## Finding the biaxial strain in the (001) plane at which CrPO4 (Cmcm) reaches a target band gap

At what biaxial strain in the (001) plane is the band gap of CrPO4 (Cmcm) 0.68 eV, to within 0.01 eV? We find out with PBEsol calculations in CP2K 2026.2. A prior relaxation with r2SCAN supplies the structures used here. Runs are possible only at -3, -1.5, 0, +1.5 and +3 %.

Starting at 0 %, the calculation returns 0.75 eV. The value lies above the target, and a single point gives no direction. We therefore try +3 % and get 0.64 eV.

The last two runs, joined by a straight line, point to about +1.9 %. The next run, at +1.5 %, the nearest available setting, gives 0.70 eV. +1.5 % and +3 % sit next to each other in the list of settings. Their results enclose 0.68 eV, but each misses it by more than the tolerance. The search stops here with +1.5 % as the closest, at 0.70 eV. A straight line between the two points crosses the target near +2.0 %.